Among 13 films that contain indium, we look for an ionisation energy of 4.54 eV, within 0.06 eV. Calculations with PBE in VASP handle one candidate at a time.

The following table shows the band gap of each candidate. These values come from earlier calculations.

| candidate | crystal structure | film | band gap (eV) |
|---|---|---|---|
| LiInSe2(010) | Pna2_1 | 8.6 Å | 1.86 |
| In4SeS5(100) | C2 | 14.6 Å | 0.51 |
| AlIn5N6(10-10) | P31m | 15.8 Å | 0.47 |
| AlInS3(10-10) | R-3 | 5.5 Å | 1.75 |
| AlInBAs3(11-20) | P3m1 | 3.9 Å | 1.46 |
| Ga2InP3(110) | Cmc2_1 | 11.7 Å | 1.50 |
| Al3InP4(11-20) | P3m1 | 9.9 Å | 1.63 |
| In2O3(0001) | R-3c | 7.4 Å | 1.51 |
| ZnAlInS4(11-20) | R3m | 4.0 Å | 1.67 |
| AlGaInP3(010) | Cm | 6.0 Å | 0.67 |
| InAlN2(010) | Pmc2_1 | 17.4 Å | 0.89 |
| Al3Ga2InSb6(10-10) | P31m | 13.3 Å | 0.79 |
| InSb(110) | zinc blende | 9.4 Å | 0.70 |

In earlier results for films that contain indium, those with a larger band gap mostly had a higher ionisation energy. This rule shapes which candidate comes next.

1. First up is AlInBAs3(11-20), with a result of 5.41 eV.
2. The result is too high. The next pick is InSb(110), with a smaller band gap of 0.70 eV. It returns 4.57 eV.

That result is close enough to the target of 4.54 eV. The search ends with this crystal.